The task is to find, among 8 crystals that contain titanium, a crystal whose density of states near the Fermi level is 1.165 states/eV per atom, allowing a deviation of 0.010 states/eV per atom. We calculate the candidates one after another with PBEsol in Quantum ESPRESSO.

The table below lists the mean nearest-neighbour distance of each candidate, as known from earlier calculations.

| candidate | mean nearest-neighbour distance (Å) |
|---|---|
| Zr3Ti2N5 (I4/mmm) | 2.173 |
| Hf2TiCN2 (I4mm) | 2.165 |
| Ti2InN (P6_3/mmc) | 2.297 |
| TiRh (P4/nmm) | 2.504 |
| Ti3VC2N2 (R3m) | 2.092 |
| TiMoN2 (Pmm2) | 2.128 |
| Ti2SnC (P6_3/mmc) | 2.325 |
| La2TiFeO6 (Fm-3m) | 2.097 |

Among crystals that contain titanium, a larger mean nearest-neighbour distance has mostly gone together with a higher density of states near the Fermi level in earlier results. This helps us decide which candidate to try next.

A first calculation is made for Ti2InN. The result is 0.563 states/eV per atom. The result lies below the target. We therefore turn to TiRh, which has a larger mean nearest-neighbour distance of 2.504 Å, and obtain 1.162 states/eV per atom. With this result we have found the crystal we were looking for, and no further candidates need to be examined.